**Which of the crystals of space group Pm has the wanted density?**

Exercise: which of 10 crystals of space group Pm has a density of 5.87 g/cm³, within 0.10 g/cm³? The density is calculated with PBEsol in the unnamed plane-wave code, one candidate at a time.

For every candidate we already know the mean atomic mass. The table gives it.

\begin{tabular}{lr}
\hline
candidate & mean atomic mass (u) \\
\hline
Zr2TiPtSi4 & 67 \\
CuAg3Au2Sn2 & 127 \\
Al3Ga4InSb6As2 & 85 \\
V3Mn3Sn2 & 69 \\
NiPd3Si3Ge & 67 \\
TaVO5 & 45 \\
Al4SnPbO8 & 40 \\
Ni7PdSi4Ge4 & 58 \\
Al2Ga3In2BP8 & 47 \\
In3B5As8 & 62 \\
\hline
\end{tabular}

What do earlier results tell us? For crystals of space group Pm, the density is mostly higher when the mean atomic mass is higher. We pick candidates with this in mind. The search begins with CuAg3Au2Sn2, which gives 12.02 g/cm³. The result lies above the target. So we turn to In3B5As8, which has a lower mean atomic mass of 62 u. Its value is 5.91 g/cm³. This crystal is the one we were looking for.